The task was to find a crystal with a net spin moment per atom of 0.258 μB, within 0.050 μB, among 8 films that contain tin. Calculations used LDA in SIESTA, one crystal after another. We did not relax the structures here. That had been done earlier with PBEsol. The density of states near the Fermi level of every candidate was already known from earlier calculations. Here they are.

| candidate | crystal structure | film | DOS within 0.2 eV of the Fermi level (states/eV per atom) |
|---|---|---|---|
| ScVSn2(100) | Pmn2_1 | 4.2 Å | 1.02 |
| TiCo2Sn(110) | Heusler | 6.4 Å | 0.72 |
| MnRh2Sn(110) | Heusler | 6.6 Å | 0.74 |
| Fe3Sn(110) | Fm-3m | 8.4 Å | 0.96 |
| TiFe2Sn(110) | Heusler | 8.4 Å | 1.03 |
| Mn3Sn(0001) | P6_3/mmc | 8.5 Å | 1.44 |
| Mn5Al3Co10Sn2(110) | – | 10 Å, Sn at the surface | 0.92 |
| Fe2SnSb3(010) | – | 13 Å, Sn at the surface | 0.68 |

Earlier results for films that contain tin showed a pattern. Those with a higher density of states near the Fermi level mostly had a larger net spin moment per atom. This guided the choice.

Mn3Sn(0001) was calculated first. The net spin moment per atom was 1.493 μB.

Too high. The next candidate needed a lower density of states near the Fermi level. Fe3Sn(110) had 0.96 states/eV per atom and gave 1.741 μB.

The result for Fe3Sn(110) moved away from the target. This went against the rule of thumb. So density of states near the Fermi level was not all that counted. The search went on. To lower the result, Fe2SnSb3(010) is chosen, whose density of states near the Fermi level is lower (0.68 states/eV per atom). Its value is 0.241 μB.

The crystal matched the target. We stopped here.